The question was which of 13 crystals of four elements had a minimum direct gap of 9.0 eV, within 0.3 eV. We calculated the minimum direct gap one candidate at a time, with G0W0@r2SCAN in VASP 6.6.1. All the crystal structures had been relaxed beforehand with r2SCAN, and those were the structures the calculations used. The table below gave the mean atomic mass of each candidate, known before the search started.

```
candidate,structure,mean atomic mass (u)
GaCu2BSe4,I-4,65.44
Ba2HfTiO6,P4/mmm,59.70
CaMgC2O6,R-3,18.44
TaNbH2O6,R3,37.19
Sr3HfSnO7,I4mm,56.00
Ba2HfTiO6,Fm-3m,59.70
Ag4SiGeS6,P1,60.38
CsP2H5O8,P-1,20.49
BaYSe2F,P4/mmm,80.64
Si2GeSnO8,Pm,31.29
GaIn2AsP2,Cm,72.71
K2TaNbO6,Fm-3m,44.80
TaNbAg2O6,R3,58.56
```

Among crystals of four elements, earlier results showed a higher mean atomic mass mostly going with a smaller minimum direct gap, and that guided which candidate we picked. The search began with TaNbH2O6, at 4.1 eV. It was too low, so we went for a crystal with a lower mean atomic mass. That was CaMgC2O6, at 18.44 u, and it came out at 9.4 eV. We drew a straight line through the last two points, which hit the target at a mean atomic mass of about 19.86 u. The closest remaining candidate was CsP2H5O8 (20.49 u), and it came out at 8.9 eV. So this was the crystal we had been looking for.